The question here is at which pressure the mean nearest-neighbour distance of HfTi2NbSi4 (Pmmm) reaches 2.567 Å, within 0.002 Å. We'll answer it with r2SCAN calculations in VASP 6.6.1. The runs are limited to 0, 2.5, 5, 7.5 and 10 GPa, with nothing in between.

The first run, at 0 GPa, gives 2.601 Å.

So far the result is too high. The physics helps here: pressure usually brings the atoms closer together. Following that, we pick 2.5 GPa, which comes out at 2.593 Å.

A linear estimate based on the last two runs says about 10.6 GPa. The nearest setting we have is 10 GPa, giving 2.567 Å.

10 GPa works, giving 2.567 Å. We needed three runs to get there.

Here is the whole sequence of runs, first to last.

```
pressure (GPa)  mean nearest-neighbour distance (Å)
0                                             2.601
2.5                                           2.593
10                                            2.567
```